Screening of crystals that contain germanium by Debye temperature

Target for this search: a Debye temperature of 423.7 K, within 20.0 K, among 10 crystals that contain germanium. The candidates are calculated one by one with PBEsol in ABINIT. The mean atomic mass of each candidate, known beforehand, is given in the table below.

| candidate | structure | mean atomic mass (u) |
|---|---|---|
| SiGe | P-6m2 | 50 |
| GeC | zinc blende | 42 |
| Li2MoGeO6 | R-3 | 28 |
| HfGeO4 | I-4m2 | 53 |
| HfPtGe | half-Heusler | 149 |
| SiGe | zinc blende | 50 |
| ZrPtGe | half-Heusler | 120 |
| MgGeO2 | R-3m | 32 |
| HfNiGe | half-Heusler | 103 |
| ZrGeO3 | cubic perovskite | 42 |

Previous results for crystals that contain germanium point to an opposing tendency, namely that a higher mean atomic mass mostly accompanies a lower Debye temperature. This informs the choice.

1. The first calculation, for HfPtGe, yielded 283.3 K.
2. As the value is too low, the search moved to a lower mean atomic mass, choosing HfNiGe (103 u). The calculation gave 381.8 K.
3. Too low. Following the rule of thumb, HfGeO4 was chosen next for its lower mean atomic mass of 53 u, and it gave 423.6 K.

The result matches the target of 423.7 K, so this is the crystal that was looked for. The search took three runs.